Among 9 films with (100) faces that contain arsenic, we look for one with an ionisation energy of 4.483 eV, within 0.030 eV, calculating the ionisation energy with PBEsol in VASP for one candidate at a time.

The following table collects the band gap for each candidate, as obtained in earlier calculations.

| candidate | crystal structure | film | band gap (eV) |
|---|---|---|---|
| Ga3Sb2As(100) | I-4m2 | 8.5 Å | 0.40 |
| AlGaInAs3(100) | – | 8 Å, As at the surface | 0.91 |
| Ga5As3P2(100) | Imm2 | 3.9 Å | 1.62 |
| CuAsS(100) | Pnma | 11.3 Å | 0.15 |
| Al6AsP4N(100) | – | 8 Å, N at the surface | 1.26 |
| GaInAs2(100) | – | 12 Å, As at the surface | 0.90 |
| GaIn2AsP2(100) | Imm2 | 8.2 Å | 1.11 |
| Ga3SbAs2(100) | Imm2 | 4.1 Å | 1.25 |
| Al5As3P2(100) | I-4m2 | 4.0 Å | 1.90 |

For films with (100) faces that contain arsenic, earlier results indicate that the ionisation energy is mostly higher where the band gap is larger. We rely on this when choosing candidates.

Calculating AlGaInAs3(100) first, we find an ionisation energy of 5.016 eV. Being above the target, this calls for a candidate with a smaller band gap. CuAsS(100), at 0.15 eV, gives 4.361 eV. Following a straight line through the previous two results, the target lies at a band gap of about 0.29 eV. We therefore take Ga3Sb2As(100), whose band gap of 0.40 eV is closest among the rest, and obtain 4.567 eV. Our results, together with the rule that guided the search, narrow the band gap of the wanted crystal to a window from 0.15 eV to 0.40 eV. No untried candidate lies in that window, so the search ends here after three runs. The closest result was 4.567 eV for Ga3Sb2As(100).